The question is at which pressure the mean nearest-neighbour distance of CaS (rock salt) reaches 2.779 Å, within 0.004 Å. It is answered by calculations with PBE+D3(BJ) in CP2K. At settings other than 0, 1.5, 3 and 6 GPa, no runs could be done.

The first run, at 0 GPa, gives 2.818 Å. It is known that pressure usually brings the atoms closer together. With the current value too high, the search therefore moves to 3 GPa, where the result is 2.777 Å.

The deviation from the target is now within the tolerance, and the search is concluded. Interpolating between the calculated points, exactly 2.779 Å would be reached at about 2.85 GPa.